Searching crystals of space group P6_3mc that contain carbon for a chosen maximum zone-centre phonon frequency without LO shift

We ask which of 9 crystals of space group P6_3mc that contain carbon has a maximum zone-centre phonon frequency without LO shift of 788.50 cm⁻¹, within 5.00 cm⁻¹. The maximum zone-centre phonon frequency without LO shift is calculated with LDA in the unnamed plane-wave code, one candidate at a time.

As a starting point, the following table gives the mean nearest-neighbour distance of each candidate, taken from earlier calculations.

```
candidate,mean nearest-neighbour distance (Å)
WSiC2,1.9150
MoSiC2,1.9121
TiSiC2,1.8985
ZrSiC2,1.9369
TaGeC2,2.0075
NbSiC2,1.9408
HfSiC2,1.9312
TaVC2,1.9730
TaSiC2,1.9425
```

The choice of candidates is guided by earlier results for crystals of space group P6_3mc that contain carbon, in which a larger mean nearest-neighbour distance usually came with a lower maximum zone-centre phonon frequency without LO shift. We begin with TiSiC2, for which the calculation gives 802.31 cm⁻¹. Being above the target, this result leads us to WSiC2, which has a larger mean nearest-neighbour distance of 1.9150 Å. The calculation returns 791.15 cm⁻¹. That crystal meets the target within the tolerance, so the search concludes here, having taken two runs.